What biaxial strain in the (0001) plane brings the density of Ti5Al2C3 (R-3m) to 4.280 g/cm³? We accept anything within 0.020 g/cm³ and find it with PBEsol calculations in VASP 6.6.1. The settings we can run are -1.5, 0, +1.5 and +3 %, and those are the only ones available to us.

At 0 %, our first calculation comes out at 4.236 g/cm³. The value so far is too low. We know that stretching a crystal usually lowers its density, so the next setting should be on the side this points to. That is -1.5 %, and it gives 4.335 g/cm³. No setting hits the target here. The neighbours -1.5 % and 0 % bracket 4.280 g/cm³, yet both miss by more than the tolerance. The nearest result comes from 0 %, at 4.236 g/cm³, and a straight line between the two puts the crossing near -0.7 %.